The question addressed here is which strain along [11-20] under uniaxial stress yields a volume per atom of 23.764 Å³ for Hf2Se3S (P3m1), within 0.020 Å³. It is answered by PET-OMat-S+D3(BJ) calculations in UPET 0.3.1. The settings accessible to the calculations are restricted to -1.2, 0, +1.2 and +2.4 %.

The first calculation, at 0 %, gives 23.596 Å³. Because stretching a crystal usually gives it more volume, and the current value is too low, the search was moved to +1.2 %. There, 23.761 Å³ was obtained. Since the deviation from 23.764 Å³ is within the tolerance, this setting was accepted and the search was terminated after two runs.